At which biaxial strain in the (0001) plane does the density of TaNbC2 (P-6m2) come to 10.98 g/cm³, within 0.03 g/cm³? We answer this with PBE calculations in CP2K. Calculations are available only at -2.4, -1.6, -0.8 and 0 %.

A first run at 0 % returns 10.64 g/cm³. It is known that stretching a crystal usually lowers its density. As the result was too low, the search moved to -1.6 % and obtained 10.92 g/cm³. We continue in the same direction to -2.4 %, since the previous step did not go far enough. This gives 11.06 g/cm³. Although 10.98 g/cm³ falls between the results for the adjacent settings -2.4 % and -1.6 %, neither lies within the tolerance. The closest result is 10.92 g/cm³, from -1.6 %. A linear estimate between the two places the target at about -1.94 %.

For reference, the table gives all runs in the sequence in which they were performed.

```
strain (%)	density (g/cm³)
0	10.64
-1.6	10.92
-2.4	11.06
```